To find out at which biaxial strain in the (001) plane the maximum zone-centre phonon frequency without LO shift of Al4Sb3As (Amm2) equals 344.3 cm⁻¹ within 0.7 cm⁻¹, a series of PBE runs was made in VASP. The available runs cover -0.8, 0, +0.8 and +1.6 %, and nothing in between or beyond.

The search begins at 0 %, with a result of 340.5 cm⁻¹.

Too low so far. To see which way the value moves, we add a run at -0.8 %, which gives 344.8 cm⁻¹.

That result is within the tolerance, which ends the search.

For exactly 344.3 cm⁻¹, interpolation between the runs suggests about -0.707 %.